Among 11 crystals of space group Immm, one with a Debye temperature of 780.0 K to within 20.0 K is sought. Candidates are calculated one after another, using rigid-ion Morse in LAMMPS 22 Jul 2025.

The mean atomic mass of each candidate is already known and is listed below.

```json
[
  {"candidate": "Mg2NiO3", "mean atomic mass (u)": 26},
  {"candidate": "Ti2GeSnO8", "mean atomic mass (u)": 35},
  {"candidate": "SrCa2O3", "mean atomic mass (u)": 36},
  {"candidate": "Ti2SiGeO8", "mean atomic mass (u)": 27},
  {"candidate": "Zr2GeSnO8", "mean atomic mass (u)": 42},
  {"candidate": "SiGe2SnO8", "mean atomic mass (u)": 35},
  {"candidate": "SrZn2O3", "mean atomic mass (u)": 44},
  {"candidate": "BaSr4O5", "mean atomic mass (u)": 57},
  {"candidate": "SiSn3O8", "mean atomic mass (u)": 43},
  {"candidate": "TiSiSn2O8", "mean atomic mass (u)": 37},
  {"candidate": "TiSi2GeO8", "mean atomic mass (u)": 25}
]
```

Within crystals of space group Immm, earlier results associate a higher mean atomic mass mostly with a lower Debye temperature, which guides the choice.

SrZn2O3 is calculated first. Its Debye temperature is 453.2 K. As the result lies below the target, Mg2NiO3 is chosen next for its lower mean atomic mass of 26 u. It yields 752.7 K. A straight line through the last two results places the target at a mean atomic mass of about 24 u. Of the remaining candidates, TiSi2GeO8 comes closest, at 25 u, and gives 851.3 K. The search concludes with no crystal identified. By the guiding rule and the values obtained in three runs, the mean atomic mass of the wanted crystal should lie between 25 u and 26 u. Among the candidates not yet tried, none has a mean atomic mass in that range. Of the results, Mg2NiO3 came closest, at 752.7 K.